Search among crystals that contain palladium for a target longitudinal speed of sound

The aim was to find which of 14 crystals that contain palladium had a longitudinal speed of sound of 4.5 km/s, within 0.1 km/s. The longitudinal speed of sound was calculated for one candidate at a time with PET-OMat-S in UPET. Values of the volume per atom were available from earlier calculations for all candidates. They are collected in the table below.

```
candidate,structure,volume per atom (Å³)
Fe8Co4NiPd3,Pmm2,12.345
Zr4NiPd3Sn4,P-43m,21.157
Sr2Au3PdGe4,I2_12_12_1,21.713
MnCoNi3Pd3,P-4m2,12.944
PdPt3,Cu3Au type,15.491
Li3Fe3PdO8,R-3m,10.219
NiPd,P3m1,13.244
Pd2RuBi3,R-3c,22.421
Co6Pd2Si7Ge,Pm,12.761
Co5Pd3,C2/m,12.740
Fe2Pd5Pt,P4/mmm,14.716
FeNi4Pd2,C2/m,12.118
Ni3PdPt2SiGe2,Pm,13.732
Fe2Co6Ni6PdPt,I-42m,11.553
```

For crystals that contain palladium, earlier results indicated that the longitudinal speed of sound is mostly lower where the volume per atom is larger. This was used to pick candidates.

1. The search started from Li3Fe3PdO8, which gave 6.1 km/s.
2. Since the value was too high, PdPt3 was calculated next, as its volume per atom of 15.491 Å³ was larger. The result was 3.9 km/s.
3. A linear estimate from the last two results placed the target near a volume per atom of 14.053 Å³. The closest remaining candidate was Ni3PdPt2SiGe2, at 13.732 Å³, which gave 4.5 km/s.

This crystal met the target of 4.5 km/s and was therefore the one sought.